The following question is considered: which of 14 films that contain germanium has an ionisation energy of 7.52 eV, within 0.10 eV? The ionisation energy is obtained with HSE06@PBE in GPAW 26.7.0, one candidate after another. The structures used here had previously been relaxed with LDA. The band gap of each candidate is known from earlier calculations and is listed in the table below.

| candidate | crystal structure | film | band gap (eV) |
|---|---|---|---|
| Si2Ge3Sn(010) | Imm2 | 12.0 Å, H-capped | 1.2 |
| Ge3N4(0001) | P6_3/m | 7.7 Å | 2.0 |
| SiGeN2O(010) | Cc | 11.2 Å | 3.9 |
| SiGeSnN4(010) | P2_1/m | 7.8 Å | 1.3 |
| GeO2(100) | rutile | 4.4 Å | 4.4 |
| MgGeN2(100) | Pna2_1 | 13.7 Å | 2.8 |
| ZnGeN2(100) | Pna2_1 | 10.8 Å | 2.4 |
| SiGe3(11-20) | R3m | 11.8 Å, H-capped | 1.5 |
| SiGe4(100) | C2/m | 17.1 Å, H-capped | 1.3 |
| GeSnTe2(010) | Cm | 6.4 Å | 0.6 |
| GeSnS2(010) | Cm | 7.7 Å | 1.2 |
| SiGe(001) | Pmma | 11.0 Å, H-capped | 1.7 |
| Ge5Te4S(010) | Cm | 4.1 Å | 0.8 |
| Zn2GeS4(101) | I-42m | 9.3 Å | 3.8 |

The selection makes use of the observation, from earlier results for films that contain germanium, that a larger band gap is mostly accompanied by a higher ionisation energy. The first candidate is MgGeN2(100), for which an ionisation energy of 5.72 eV is obtained. A crystal with a larger band gap is needed because the last value is too low. The choice falls on GeO2(100) (band gap 4.4 eV), which gives 9.96 eV. If the last two results are joined by a straight line, the target corresponds to a band gap of about 3.5 eV. Among the remaining crystals, Zn2GeS4(101), at 3.8 eV, lies nearest. It yields 6.96 eV. A straight line through the last two results places the target at a band gap of about 3.9 eV. Of the candidates left, SiGeN2O(010) comes nearest, with 3.9 eV, and it gives 7.50 eV. This crystal meets the target of 7.52 eV within the tolerance and is thus the one that was sought. The search required four runs.